We want the biaxial strain in the (001) plane at which Si3Sn (P-4m2) has a band gap of 0.16 eV, within 0.01 eV. The calculations for this are done with PBE in GPAW. One practical point before we go on: calculations can be done only at -0.75, 0, +0.75 and +1.5 %.

Our first run is at +0.75 %. It gives 0.33 eV. Since the value is too high and we do not yet know which way to go, we add a run at +1.5 %, which gives 0.39 eV.

A straight line through the last two runs reaches the target at about -1.38 %. The nearest setting available is -0.75 %, and it gives 0.16 eV. That is close enough to the target of 0.16 eV, so the search stops here after three runs.

For an overview, the following table collects all the runs in the order they were carried out.

```
strain (%),band gap (eV)
0.75,0.33
1.5,0.39
-0.75,0.16
```